Task: find which of 9 crystals of space group Cmcm has a density of 7.3 g/cm³, within 0.3 g/cm³. The density is calculated for one candidate at a time with PET-OMAD-S in UPET 0.3.1. The mean atomic mass is already known for all candidates and is listed as follows.

| candidate | mean atomic mass (u) |
|---|---|
| K2TeOF4 | 37.22 |
| Pd3Mo2 | 102.23 |
| MgZnAg | 65.85 |
| KY2CuS4 | 51.09 |
| Hf3AlC | 114.89 |
| In2PbP2 | 99.76 |
| Ta3N5 | 76.61 |
| SrRuO3 | 47.34 |
| Na3HfF8 | 33.29 |

The choice of candidates follows a trend seen earlier for crystals of space group Cmcm. Where the mean atomic mass is higher, the density is mostly higher as well.

The search begins with Hf3AlC, for which the result is 11.2 g/cm³.

This is too high, so a crystal with a lower mean atomic mass is next: Ta3N5, with 76.61 u. It gives 10.0 g/cm³.

The result is too high. KY2CuS4, with a lower mean atomic mass (51.09 u), follows and gives 3.9 g/cm³.

Linear estimate from the last two points: mean atomic mass about 65.31 u. The closest remaining candidate is MgZnAg, at 65.85 u, which yields 6.4 g/cm³.

Search stopped. Judging by the results and the rule that guided the search, the mean atomic mass of the wanted crystal should lie between 65.85 u and 76.61 u. None of the candidates left untried has a mean atomic mass in that range. The closest result came from MgZnAg, at 6.4 g/cm³. In total, four runs were made.